The aim is to find the share of Si replaced by Sn at which Si (P6_3/mmc) has a mean nearest-neighbour distance of 2.38 Å (within 0.01 Å), using PBEsol calculations carried out with the unnamed code. Runs are restricted to 0, 12.5, 50, 75 and 100 %.

A value of 2.60 Å is obtained in the first run, at 75 %. To see which way to move from a value that is too high, the setting is changed to 100 %, where the result is 2.83 Å. Joining the last two runs by a straight line gives an estimate of about 51 %, and the closest setting that can be used, 50 %, gives 2.59 Å. Still short of the target, the search continues further on at 0 %, where the result is 2.35 Å. As 0 % and 50 % give results on either side of the target, the search continues at 12.5 %, which lies between them. The value there is 2.38 Å. The result meets the target of 2.38 Å within the tolerance, which ends the search.